The question taken up next concerns TaZn2 (P6_3/mmc): which biaxial strain in the (0001) plane gives it a volume per atom of 15.377 Å³, to within 0.030 Å³? It is settled by calculations with PBE in VASP. Calculations are available at -1, 0, +1 and +2 % and at no other settings.

At 0 %, the starting point, the result is 14.977 Å³.

The value so far is too low. Since stretching a crystal usually gives it more volume, the next setting is +2 %, which gives 15.393 Å³.

Here the result agrees with the target of 15.377 Å³ to within the tolerance, and the search closes after two runs.